MgScSe2I (I-4m2): finding the pressure that gives the wanted volume per atom

We calculate the volume per atom of MgScSe2I (I-4m2) with r2SCAN in VASP 6.6.1 at several values of the pressure, and stop when it reaches 27.459 Å³ within 0.100 Å³. We restrict the search to 0, 1.5, 3, 4.5 and 6 GPa, since the setup allows runs at these settings only.

Our first run uses 1.5 GPa and returns 28.688 Å³. The current value is too high, and pressure lowers the volume per atom. The next run therefore uses 3 GPa and returns 27.852 Å³.

The change goes the right way but does not reach the target yet. A run further on, at 4.5 GPa, gives 27.118 Å³. The search ends without a match. Settings 3 GPa and 4.5 GPa are neighbours and enclose 27.459 Å³, yet both miss the tolerance. Of the two, 4.5 GPa gives the closer value, 27.118 Å³, and a linear estimate places the target near 3.8 GPa.